# Target minimum direct gap among crystals that contain tin

Goal: a minimum direct gap of 2.102 eV, within 0.100 eV, among 10 crystals that contain tin. One candidate per run, calculated with PBE in VASP.

The following mean nearest-neighbour distances come from earlier calculations on the candidates.

\begin{tabular}{lrr}
\hline
candidate & structure & mean nearest-neighbour distance (Å) \\
\hline
ZrSiSnO6 & P2 & 1.7750 \\
Mg5SnO6 & C2/m & 2.1335 \\
Ba3Ti2SnO9 & Cmmm & 2.1753 \\
LaTaSn2O6 & R-3 & 2.1243 \\
CdSn2S3 & P-3m1 & 2.8504 \\
ZnSn2SeS2 & P3m1 & 2.5587 \\
Si3SnO8 & R3m & 1.6398 \\
Mg4SiSnO8 & F-43m & 1.8874 \\
SnPbB12 & P4/mmm & 1.9055 \\
GeSnSb4Te8 & P1 & 2.8671 \\
\hline
\end{tabular}

For crystals that contain tin, the minimum direct gap is mostly smaller where the mean nearest-neighbour distance is larger, according to earlier results. The next candidate is chosen on this basis. Starting with Mg4SiSnO8, the result is 3.035 eV. Next, with a larger mean nearest-neighbour distance: Ba3Ti2SnO9 (2.1753 Å), giving 2.316 eV. Since the value is too high, the next candidate is ZnSn2SeS2, whose mean nearest-neighbour distance is larger (2.5587 Å). Result: 1.738 eV. After three runs, the search stops with no crystal found. The results and the guiding rule place the required mean nearest-neighbour distance between 2.1753 Å and 2.5587 Å. None of the remaining candidates lies there, and the nearest value obtained is 2.316 eV, for Ba3Ti2SnO9.